The aim is to find the biaxial strain in the (001) plane at which GaInP2 (P-4m2) has a density of 4.310 g/cm³ (within 0.008 g/cm³), using GFN1-xTB calculations carried out with tblite 0.8.0. At -1.5, 0, +1.5 and +3 %, and at no other setting, runs could be performed.

Starting at 0 %, the calculation yields 4.253 g/cm³. Given that stretching a crystal usually lowers its density, and that the value so far is too low, the next setting is −1.5 %. It gives 4.312 g/cm³. The result meets the target of 4.310 g/cm³ within the tolerance, which ends the search.